Finding the pressure at which Mg2Sn (antifluorite) reaches a target change in volume per atom

To find the pressure that brings the change in volume per atom of Mg2Sn (antifluorite) to -3.79 % (tolerance 0.40 %), we ran a series of r2SCAN calculations in GPAW. Only the settings 2, 4, 6 and 8 GPa are accessible in the present set of runs.

Our initial setting of 4 GPa gives -7.09 %.

A second run at 8 GPa, made because the first value was too low and the direction not yet known, yields -12.29 %.

Linear estimation from the last two results places the target near 1.5 GPa, so we ran 2 GPa, which yields -3.87 %.

The result agrees with the target of -3.79 % within the tolerance, so the search stopped here.